Which of 12 crystals of space group P1 has a band gap of 0.9 eV within 0.1 eV? Candidates are calculated one at a time with HSE06@PBE in GPAW. The crystal structures were relaxed beforehand with a different method, PBEsol. The table below gives the mean atomic mass of every candidate, which is known beforehand.

| candidate | mean atomic mass (u) |
|---|---|
| Mg4Te2SeS | 57.93 |
| Ba2Se3S | 90.61 |
| SnSeS | 76.58 |
| Ga6Sb2As3P | 76.47 |
| Mg4SiGe2SnO12 | 29.06 |
| AlGa2In2As5 | 77.07 |
| Ge2PbTe2Se | 114.44 |
| Mg2Zn4CdSnO8 | 41.83 |
| Al3Ga4As7 | 63.16 |
| SiSeS | 46.37 |
| GeSeS | 61.22 |
| Ge2SnPbBi4Te10 | 143.50 |

Within crystals of space group P1, earlier results link a higher mean atomic mass to a smaller band gap in most cases. The selection relies on this. Candidate 1: Mg4SiGe2SnO12. Result: 2.4 eV. The result is above the target, so the next candidate has a higher mean atomic mass: AlGa2In2As5, at 77.07 u. It gives 1.1 eV. Joining the last two results by a straight line gives a mean atomic mass of roughly 84.46 u for the target. The closest candidate left is Ba2Se3S, with 90.61 u. It gives 1.4 eV. The value for Ba2Se3S is further from the target than before, which the rule of thumb does not predict. Other factors besides the mean atomic mass apply, and the search proceeds. Since the value exceeds the target, Ge2PbTe2Se is chosen next for its higher mean atomic mass of 114.44 u. Result: 0.9 eV. This is the crystal sought, and the search ends.